Goal: find which of 11 crystals of space group P3m1 that contain nitrogen has a shear modulus of 180.11 GPa, within 5.00 GPa. The shear modulus is calculated for one candidate at a time with PET-MAD-S 1.6 in UPET 0.3.1. Each candidate and its volume per atom, computed earlier:

```
candidate  volume per atom (Å³)
ScAlBiN3                   12.0
Hf2NbC2N                   11.9
ZrHfVN3                    10.8
Ga2PN                      15.6
Ta2Nb5VN8                  12.7
Al3P2N                     16.9
VW2CN2                      9.8
HfTiVN3                    10.0
YScInN3                    12.8
In3SbAsN                   25.5
In3P2N                     22.1
```

Earlier results for crystals of space group P3m1 that contain nitrogen show that those with a larger volume per atom mostly have a lower shear modulus. This guides the choice.

The search begins with HfTiVN3, whose shear modulus is 144.03 GPa. To raise the result, the next crystal has a smaller volume per atom: VW2CN2, at 9.8 Å³. Its calculation gives 181.69 GPa. Found after two runs: this crystal is within the tolerance of the target value.